### Dependence of the density of Pb5Te2Se2S (R3m) on biaxial strain in the (0001) plane

This search determines the biaxial strain in the (0001) plane that brings the density of Pb5Te2Se2S (R3m) to 8.186 g/cm³ (tolerance 0.010 g/cm³). Each run is a PBEsol calculation in VASP 6.6.1. Runs are available only at -1.2, 0, +1.2 and +2.4 %.

Run 1 at 0 %: 8.276 g/cm³.

The current value is too high, and stretching a crystal usually lowers its density. This points to +1.2 % as the next setting. It gives 8.189 g/cm³.

This is within the tolerance, and the search ends.